The task is to find the share of Au replaced by Cu at which Au5Sn (R32) has a density of 14.19 g/cm³. A result within 0.30 g/cm³ counts. We use LDA in the unnamed plane-wave code. The available settings are 0, 40, 60, 80 and 100 %. No values in between can be computed here.

The first run is at 100 %. It gives 9.67 g/cm³.
The first run sat at the edge of the available settings. Its result was too low, so every remaining candidate lies on one side. We try 60 % and get 13.37 g/cm³.
We moved toward the target but stopped short. The next run is at 40 %, further on. The result is 14.71 g/cm³.
No setting reaches the target. The target of 14.19 g/cm³ lies between the results for 40 % and 60 %, which are neighbours, but neither is within the tolerance. The closest is 40 %, with 14.71 g/cm³. A straight line between the two results reaches the target at about 48 %.